To identify a crystal with a band gap of 2.4 eV (tolerance 0.1 eV) among 9 crystals of space group Cc, PBE calculations were run in VASP for one candidate at a time. Values of the mean nearest-neighbour distance from earlier calculations are given for all candidates in the table that follows.

| candidate | mean nearest-neighbour distance (Å) |
|---|---|
| In3Sb2As | 2.750 |
| TiSiN2O | 1.719 |
| InAuSn3 | 2.904 |
| GaInTe3 | 2.692 |
| LiPSe2 | 2.399 |
| Mg2ScVO6 | 1.900 |
| ReMoO5 | 1.894 |
| Mg2GeSnO6 | 1.889 |
| NbAsO5 | 1.806 |

Earlier results for crystals of space group Cc showed that those with a larger mean nearest-neighbour distance mostly had a smaller band gap. This guided the choice of candidates.

The initial candidate, NbAsO5, gave a band gap of 2.0 eV. The value was below the target. A crystal with a smaller mean nearest-neighbour distance, TiSiN2O at 1.719 Å, was calculated next and yielded 2.4 eV. This value agreed with the target of 2.4 eV within the tolerance, and the crystal was taken as the one sought.